Let us find, among 12 films with (001) faces, one whose ionisation energy is 8.32 eV within 0.10 eV. We calculate the candidates one by one with LDA in Quantum ESPRESSO 7.5. Keep in mind that the geometries come from an earlier relaxation with PBE.

For each candidate, the band gap is known from earlier calculations and is shown in the table.

```
candidate,crystal structure,film,band gap (eV)
YN(001),rock salt,9.8 Å,0.19
PbTe(001),rock salt,13.1 Å,1.04
Ta3N5(001),Cmcm,20.7 Å,1.14
SiO2(001),P4_12_12,7.1 Å,3.44
YNbO4(001),P2/c,10.6 Å,3.41
Li2CO3(001),C2/c,8.7 Å,5.05
K3Ag2F5(001),–,"14 Å, Ag at the surface",1.49
Rb2K3F5(001),–,"14 Å, Rb at the surface",4.94
PdTe2(001),Pa-3,6.6 Å,0.18
ZnS2(001),Pa-3,12.0 Å,1.20
PbSe(001),rock salt,18.6 Å,0.78
KF(001),–,"14 Å, K at the surface",5.30
```

For films with (001) faces, earlier results show the band gap and the ionisation energy mostly rising together, so a larger band gap suggests a higher ionisation energy. That guides our choice. We start with K3Ag2F5(001), which gives 6.55 eV. Since the result is too low, SiO2(001) comes next. Its band gap of 3.44 eV is larger. The calculation gives 8.37 eV. So this crystal is the one we were looking for.